**Finding the biaxial strain in the (001) plane that gives AlNi (CsCl type) a chosen strain normal to the plane**

The question here is which biaxial strain in the (001) plane gives AlNi (CsCl type) a strain normal to the plane of 1.277 %, to within 0.200 %. Calculations with PBEsol, run in SIESTA, are used to answer it. Within this protocol, a run can be made at each of -1.5, -0.75, +0.75 and +1.5 %, and at no setting outside this list.

The first run, at +0.75 %, gives −1.104 %.

The value so far is too low. Since a crystal that is stretched in a plane usually gets thinner across it, the next run moves to −1.5 %, which gives 2.498 %.

The last two runs, joined by a straight line, point to roughly −0.74 %. The closest setting that can be used is −0.75 %, and it yields 1.247 %.

With this the target of 1.277 % is met within the tolerance, and the search is complete.

For reference, every run from the steps above is collected here in the order it was made.

```
strain (%)  normal strain (%)
0.75                   −1.104
−1.5                    2.498
−0.75                   1.247
```